We seek the share of Te replaced by Se at which the lattice parameter b of PbTe (Cmcm) comes to 7.272 Å, within 0.020 Å. Each run is a calculation with PBEsol in VASP. Only the settings 0, 12.5, 50, 75 and 100 % can be computed.

We begin at 12.5 %. The result is 7.682 Å. This is too high. One run does not show which way to go, so a second run follows at 75 %. It gives 7.390 Å. The value moved toward the target without reaching it. We therefore go on to 100 %, which yields 7.273 Å. This value is close enough to the target of 7.272 Å. No further run is needed.